**Crystals of space group P2_1/c that contain oxygen with a target maximum atomic spin moment: a computational search**

Among 9 crystals of space group P2_1/c that contain oxygen, we seek one with a maximum atomic spin moment of 0.48 μB within 0.08 μB. The maximum atomic spin moment is calculated for one candidate at a time with PBE in the unnamed plane-wave code. The following table gives the mean nearest-neighbour distance of the candidates, taken from previous calculations.

```
candidate,mean nearest-neighbour distance (Å)
TiVO4,1.9216
TiRuO4,1.9862
Gd2LuScO6,2.1596
La2NiSnO6,2.1565
La2CoRuO6,2.1022
Ba2CoH6O6,1.2760
TiTaO4,2.0086
LiLa2RuO6,2.0712
Y2TiNiO6,2.0351
```

As earlier results for crystals of space group P2_1/c that contain oxygen show, candidates whose mean nearest-neighbour distance is larger usually have a maximum atomic spin moment that is larger as well. The search is steered by this trend. We begin with Y2TiNiO6, for which the maximum atomic spin moment comes out as 1.53 μB. This result is too high, so a crystal with a smaller mean nearest-neighbour distance is chosen next: TiRuO4, with a mean nearest-neighbour distance of 1.9862 Å. It gives 0.37 μB. The value lies below the target. The next candidate, TiTaO4, has a larger mean nearest-neighbour distance of 2.0086 Å and gives 0.50 μB. Accordingly, this is the crystal in question, and the search ends here.